**Tuning the volume per atom of ZnSe (zinc blende) through the pressure**

This section searches for the pressure at which ZnSe (zinc blende) has a volume per atom of 23.210 Å³, within 0.050 Å³. The runs use PBE in VASP 6.6.1. The data set covers 0, 1, 2 and 3 GPa and no intermediate settings.

The search opens with a run at 2 GPa, which gives 22.845 Å³.

It is known that pressure lowers the volume per atom. With the current value too low, the next setting is 0 GPa, and it gives 23.600 Å³.

A linear estimate from the previous two runs gives about 1.0 GPa. Next comes 1 GPa, the nearest available setting, with 23.206 Å³.

With the target of 23.210 Å³ met within the tolerance, the search ends.